Calculations with AM05 in VASP are made for one candidate after another, to find which of 15 crystals of space group P6_3/mmc has a mean nearest-neighbour distance of 2.043 Å within 0.030 Å.

Known values of the mean atomic mass for the candidates are as follows.

| candidate | mean atomic mass (u) |
|---|---|
| CuScO2 | 35 |
| Sn | 119 |
| InCuO2 | 53 |
| Ti2AlN | 34 |
| Ti2In | 70 |
| Li2GeC | 25 |
| Mo2GeC | 69 |
| GaCuO2 | 41 |
| Nb2SnC | 79 |
| LiAgF2 | 38 |
| Nb2PC | 57 |
| NbP | 62 |
| MgVN2 | 26 |
| Ge | 73 |
| Nb2SbC | 80 |

Within crystals of space group P6_3/mmc, earlier data show that crystals with a higher mean atomic mass mostly also have a larger mean nearest-neighbour distance. This is used to direct the search.

First, LiAgF2 is calculated, giving 2.144 Å. This is too high, so a crystal with a lower mean atomic mass is taken next: MgVN2, whose mean atomic mass is 26 u. It gives 2.056 Å. This matches the target of 2.043 Å within the tolerance, so the search is complete.